A search was made for the biaxial strain in the (001) plane at which the density of Ta2WS6 (Cm) equals 7.64 g/cm³ to within 0.03 g/cm³, using PBE+D3(BJ) as implemented in VASP. Calculations are available only at -2, -1, 0, +1 and +2 %, so the search is confined to these settings.

At 0 %, the initial run yields 7.51 g/cm³. Because stretching a crystal usually lowers its density, a result that is too low points to the side of the range where −2 % lies, and the run at that setting gave 7.78 g/cm³. According to a linear estimate from the last two runs, the target lies near −1.0 %. At −1 %, the nearest setting available, the calculation yields 7.64 g/cm³. That result falls within the tolerance, which brought the search to an end.